We calculate the transverse speed of sound of 13 crystals that contain cobalt one after the other with PBEsol in the unnamed plane-wave code, until a value lies within 0.050 km/s of 2.385 km/s. The mean atomic mass of each candidate is already known and listed below.

| candidate | structure | mean atomic mass (u) |
|---|---|---|
| AlGa2Co2 | P-3m1 | 56.86 |
| Co2NiCuSn4 | C2/m | 89.37 |
| Sc3CoCu2 | P-3m1 | 53.48 |
| FeCo3Ge | Cmcm | 61.05 |
| TiCoN2 | P3m1 | 33.70 |
| Co4SiGe3 | R3 | 60.21 |
| MnCoRuSi | F-43m | 60.76 |
| NbCo2Ru | P4/mmm | 77.96 |
| MnCoIrGe | F-43m | 94.68 |
| FeCoRuGe | F-43m | 72.12 |
| Hf3VCo4 | Im-3m | 102.77 |
| Co2NiPt5 | I4/mmm | 143.99 |
| Ti3Al3CoIr2Ru3 | Imm2 | 80.93 |

Earlier results show a trend for crystals that contain cobalt. Those whose mean atomic mass is higher mostly have a lower transverse speed of sound, and this guides the selection.

1. We start with MnCoIrGe: 2.467 km/s.
2. The result exceeds the target. Moving to a higher mean atomic mass, we take Hf3VCo4 (102.77 u), which gives 2.397 km/s.

This is the crystal the search was looking for.